Searching crystals that contain calcium for a chosen formation energy

To find a formation energy of -1.64 eV/atom, within 0.10 eV/atom, among 11 crystals that contain calcium, we evaluate the candidates one at a time with PBE in SIESTA 5.4.2. The table below collects the volume per atom of every candidate, taken from earlier calculations.

| candidate | structure | volume per atom (Å³) |
|---|---|---|
| SrCaHfGeO6 | F-43m | 12.557 |
| BaCaZr2O6 | I-42m | 14.225 |
| CaLiAlAg | F-43m | 20.240 |
| Ca2TaSbO6 | P4/mmm | 14.543 |
| CaFeSO | Cmcm | 16.216 |
| CaCO3 | R-3c | 12.643 |
| SrCaFe2Bi4 | P4mm | 27.883 |
| CaLa4ZnSe8 | I-4 | 26.778 |
| Sr3Ca4La | Im-3m | 43.524 |
| SrCa2Zr3O9 | P4/mmm | 14.298 |
| Ca4Sb2O | I4/mmm | 25.931 |

Among crystals that contain calcium, a larger volume per atom mostly goes with a higher formation energy, as earlier results show. The search uses this to pick candidates.

For the first candidate, Ca2TaSbO6, the calculation gives -2.29 eV/atom. To raise the result, the next candidate is CaLiAlAg, whose volume per atom of 20.240 Å³ is larger. It gives -0.20 eV/atom. The last two results, joined by a straight line, reach the target at a volume per atom of about 16.315 Å³. Next comes CaFeSO, the closest left at 16.216 Å³, which gives -1.58 eV/atom. This crystal fits the target of -1.64 eV/atom, and the search concludes after three runs in total.